### Screening films with (010) faces that contain tellurium for a prescribed electron affinity

The question to be answered is which of 12 films with (010) faces that contain tellurium has an electron affinity of 3.86 eV, within 0.03 eV. The electron affinity is calculated for one candidate at a time with r2SCAN in VASP.

Earlier calculations provide the band gap for every candidate, as given in the following table.

<table>
<tr><th>candidate</th><th>crystal structure</th><th>film</th><th>band gap (eV)</th></tr>
<tr><td>Zn2CdHg2Te5(010)</td><td>Imm2</td><td>6.7 Å</td><td>1.303</td></tr>
<tr><td>ZnInAgTe3(010)</td><td>Cm</td><td>8.9 Å</td><td>1.570</td></tr>
<tr><td>ZnCdHgTe3(010)</td><td>Imm2</td><td>6.7 Å</td><td>1.499</td></tr>
<tr><td>ZnCd2Hg3Te3S3(010)</td><td>Cm</td><td>19.5 Å</td><td>0.444</td></tr>
<tr><td>Zn2CdHg3Te6(010)</td><td>Cm</td><td>20.1 Å</td><td>0.955</td></tr>
<tr><td>Zn5HgTe6(010)</td><td>Cm</td><td>19.5 Å</td><td>1.545</td></tr>
<tr><td>MgCd2Te2Se(010)</td><td>Cm</td><td>11.2 Å</td><td>2.136</td></tr>
<tr><td>PbTe(010)</td><td>NiAs type</td><td>7.7 Å</td><td>0.967</td></tr>
<tr><td>LaAsTe(010)</td><td>Pnma</td><td>8.3 Å</td><td>0.904</td></tr>
<tr><td>Ag4TeSe(010)</td><td>Pc</td><td>4.3 Å</td><td>1.573</td></tr>
<tr><td>Sc2GeTe3Se(010)</td><td>Imm2</td><td>14.5 Å</td><td>0.469</td></tr>
<tr><td>Ge2BiSbTe5(010)</td><td>Cm</td><td>9.1 Å</td><td>0.207</td></tr>
</table>

Earlier results for films with (010) faces that contain tellurium show a tendency for a larger band gap to go with a smaller electron affinity, and this tendency guides the search.

The search is begun with ZnCd2Hg3Te3S3(010), for which 4.99 eV is obtained. The value lies above the target. A candidate with a larger band gap is therefore needed, and MgCd2Te2Se(010), with 2.136 eV, is calculated, giving 3.73 eV. This is too low, so a crystal with a smaller band gap is taken next: Ag4TeSe(010), whose band gap is 1.573 eV. It gives 3.67 eV. For Ag4TeSe(010), the value departs from the target instead of approaching it, which shows that the band gap is not the only factor. The search goes on. Since the result falls short of the target, the next candidate should have a smaller band gap. Zn2CdHg2Te5(010) is chosen (1.303 eV), and 3.86 eV is obtained. This crystal meets the target within the tolerance, and no further candidates are examined after four runs.